# NaSrTa2O6 (Cmmm): finding the biaxial strain in the (001) plane that gives the wanted strain normal to the plane

The strain normal to the plane of NaSrTa2O6 (Cmmm) should come to 0.55 % (tolerance 0.09 %). The biaxial strain in the (001) plane is varied, and each setting is calculated with LDA in VASP 6.6.1. Runs can be done only at -2, -1, +1 and +2 %.

At −2 % the result is 1.02 %. So far the value is too high. Known from physics: a crystal that is stretched in a plane usually gets thinner across it. Next run uses −1 % and gives 0.49 %.

That is within the tolerance of the target, so the search stops here. An interpolated estimate for exactly 0.55 % is about −1.11 %.